Dependence of the density of Hf2Zn3Rh3 (P4mm) on biaxial strain in the (001) plane

For Hf2Zn3Rh3 (P4mm), the biaxial strain in the (001) plane is sought that gives a density of 11.529 g/cm³, with a tolerance of 0.008 g/cm³. All runs use PET-OMAD-S in UPET. The protocol allows calculations at 0, +0.5, +1 and +1.5 % and at no intermediate or further settings.

First setting: 0 %. Result: 11.683 g/cm³. At this stage the result is too high, and stretching a crystal usually lowers its density. Setting +1 % is therefore run next. It gives 11.579 g/cm³.

Drawing a straight line through the two latest results puts the target near +1.48 %, so the next run is at +1.5 %. It gives 11.525 g/cm³. That lies within the tolerance, and no further runs are needed.

For reference, the complete set of runs is given below in the order of execution.

| strain (%) | density (g/cm³) |
|---|---|
| 0 | 11.683 |
| 1 | 11.579 |
| 1.5 | 11.525 |